At what pressure does Ba3TiO5 (I4/mcm) have a density of 5.429 g/cm³, within 0.050 g/cm³? Calculations with PBE in VASP answer this. The data cover the settings 0, 4, 8 and 16 GPa and no others.

A first calculation at 4 GPa returns 5.728 g/cm³.

Given that pressure raises the density, and that the present result is too high, the search continues with 0 GPa. The value there is 5.430 g/cm³. That result meets the target of 5.429 g/cm³ within the tolerance, so no further runs are needed.